## Screening crystals of space group P4/mmm for a target linear thermal expansion coefficient at 300 K

Which of 11 crystals of space group P4/mmm has a linear thermal expansion coefficient at 300 K of 6.4 ×10⁻⁶/K, within 0.4 ×10⁻⁶/K? To find out, we calculate the linear thermal expansion coefficient at 300 K for one candidate after another with PBEsol in VASP.

The table below collects the Debye temperature for every candidate, taken from earlier calculations.

```
candidate,elastic Debye temperature (K)
VRh,472
Mg4SiSn,394
NiCu2Ag,340
Mg2SeS,462
Y2CdHg,211
NbAlRu2,497
Mg4SiPb,326
Mg4SiGe,488
Cd3SnTe4,201
HfTaCN,554
CdPt,253
```

Among crystals of space group P4/mmm, a higher Debye temperature has mostly gone together with a smaller linear thermal expansion coefficient at 300 K in earlier results. We use this to choose the next candidate. The search begins with Mg4SiSn, at 15.2 ×10⁻⁶/K. Because the result is too high, we choose NbAlRu2 next, whose Debye temperature of 497 K is higher. Its value is 6.6 ×10⁻⁶/K. This crystal meets the tolerance, and the search closes after two runs.